For PbTe (rock salt), the goal is a change in volume per atom of −2.054 % within 0.100 %, and PBEsol calculations in VASP 6.6.1 are used to find the pressure that achieves it. Runs were possible at 0.5, 1, 1.5 and 2 GPa and at no other settings, which limits the question to these points.

A first calculation at 0.5 GPa gives −1.099 %.
With the first run at a limit of the range and its value too high, the search could move in one direction only. It turned next to 1 GPa, and the result was −2.117 %.
This lies within the tolerance, so the search ends here.